At which pressure does the minimum direct gap of V2Zn2O7 (C2/m) reach 2.21 eV, within 0.02 eV? Calculations with PBE in GPAW 26.7.0 answer this. The choice is limited to 0, 1.5, 3 and 6 GPa, since runs are possible only there.

Starting at 0 GPa, the value is 2.46 eV. At the first setting, which lies at one end of those available, the value is too high. It follows that the next candidate is 3 GPa. This run gives 2.20 eV. That lies close enough to the target of 2.21 eV, and the search stops here.